**Target density for YScO3 (P6_3/mmc): search over the biaxial strain in the (0001) plane**

At which biaxial strain in the (0001) plane does the density of YScO3 (P6_3/mmc) reach 4.256 g/cm³, within 0.010 g/cm³? We answer this with PBE calculations in VASP. The available settings are -1.5, 0, +1.5 and +3 %. No other settings can be run.

We start at 0 %. The result is 4.388 g/cm³.
The current result is too high. It is known that stretching a crystal usually lowers its density. This points to +3 %, which gives 4.259 g/cm³.
The value 4.259 g/cm³ at +3 % meets the target of 4.256 g/cm³. This took two runs.